Finding the pressure that gives Ba2Na2H3F3 (P-4m2) a wanted mean nearest-neighbour distance

At which pressure does the mean nearest-neighbour distance of Ba2Na2H3F3 (P-4m2) reach 2.198 Å, within 0.007 Å? This is answered with PBEsol calculations in VASP. Possible runs are restricted to the settings 0, 3, 6 and 12 GPa.

At 0 GPa the result is 2.244 Å. The value so far is too high. Since pressure usually brings the atoms closer together, the next setting should lie on the side that corrects this, so the next run uses 6 GPa. It gives 2.166 Å. Drawing a straight line through the last two points puts the target near 3.5 GPa. We run at 3 GPa, the closest setting, and get 2.200 Å. That is close enough to the target 2.198 Å, and the search ends after three runs.